Finding the pressure that gives Ti2O (CdI2 type) a set mean nearest-neighbour distance

The mean nearest-neighbour distance of Ti2O (CdI2 type) depends on the pressure. We look for the setting that gives 2.124 Å, within 0.001 Å. Each run uses PET-OMat-S in UPET 0.3.1. We can run the calculation only at 0, 2, 4 and 6 GPa.

The first run, at 0 GPa, gives 2.144 Å. Here pressure usually brings the atoms closer together. Our result is too high, so 4 GPa is the sensible next step. It yields 2.130 Å. Fit a straight line to the last two points. It predicts the target at about 5.7 GPa. At 6 GPa, the nearest setting, we obtain 2.124 Å. We are within the tolerance now, and the search stops after three runs.